### Finding the pressure that gives Ga2O3 (R-3c) the wanted mean nearest-neighbour distance

The aim was to find the pressure at which Ga2O3 (R-3c) has a mean nearest-neighbour distance of 1.9255 Å, to within 0.0008 Å, using GFN1-xTB calculations in tblite 0.8.0. Calculations are available only at 0, 1.5, 3 and 6 GPa, so the answer is limited to these settings.

A first calculation at 0 GPa yields 1.9335 Å. It is known that pressure usually brings the atoms closer together. As the value so far is too high, the search turned to 3 GPa, where the result was 1.9253 Å. The target, 1.9255 Å, is thus reached within the tolerance after two runs, and the search ends.